For SiGe (Pmma), I searched for the strain along [001] under uniaxial stress that gives a volume per atom of 21.106 Å³ within 0.010 Å³, using calculations with Tersoff in LAMMPS 22 Jul 2025. Runs were possible only at -2.4, -1.6, -0.8 and 0 %, so I had to choose from these values.

My first run, at 0 %, gave 21.274 Å³. The value so far was too high. Since stretching a crystal usually gives it more volume, I moved to -1.6 %, which gave 21.136 Å³. I had moved in the right direction but was still short of the target, so my next run was at -2.4 %, further along. The result was 21.067 Å³. Neither -2.4 % nor -1.6 % gives a result within the tolerance of the target, although the target of 21.106 Å³ lies between their results and the two settings are neighbours. The best I could get was 21.136 Å³ with -1.6 %. A straight line between the two results reaches the target at roughly -1.95 %.

I have collected every run in the following table, keeping the order in which they were done.

```
strain (%)	volume per atom (Å³)
0	21.274
-1.6	21.136
-2.4	21.067
```